The question addressed is at which pressure the density of Co3PdPt2O6 (C2/m) reaches 10.727 g/cm³, within 0.030 g/cm³. This is answered by PBEsol calculations in VASP. Calculations can be carried out only at the following settings: 0, 4, 8 and 16 GPa.

A first run was made at 0 GPa, giving 10.559 g/cm³. The result so far is too low. Given that pressure raises the density, the appropriate next setting is 8 GPa, and the value obtained with it is 10.880 g/cm³.

The linear estimate based on the last two runs is about 4.2 GPa. Since 4 GPa is the nearest available setting, it was chosen, giving 10.724 g/cm³. The value is accepted, since it falls within the tolerance of the target. The search ends after three runs.

A summary of all runs is given below, arranged in the order of their execution.

| pressure (GPa) | density (g/cm³) |
|---|---|
| 0 | 10.559 |
| 8 | 10.880 |
| 4 | 10.724 |